The question here is which thickness of a film with (010) faces gives Hf3TiN2 (Amm2) a density of states near the Fermi level of 0.689 states/eV per atom, within 0.010 states/eV per atom. We calculate the density of states near the Fermi level with revPBE, using SIESTA 5.4.2. Before these calculations, we relax the crystal structures with PBEsol. Only the settings 3.7, 7.5, 11.2 and 15 Å are open to us for calculations.

At 7.5 Å, our first run yields 0.860 states/eV per atom. The value lies above the target. Since a single run does not tell us the direction, we try 11.2 Å next and obtain 0.760 states/eV per atom. The last step goes in the right direction but not far enough, so we move on to 15 Å. This gives 0.692 states/eV per atom. At 15 Å we obtain 0.692 states/eV per atom, which matches the target of 0.689 states/eV per atom within the tolerance, after three runs in total.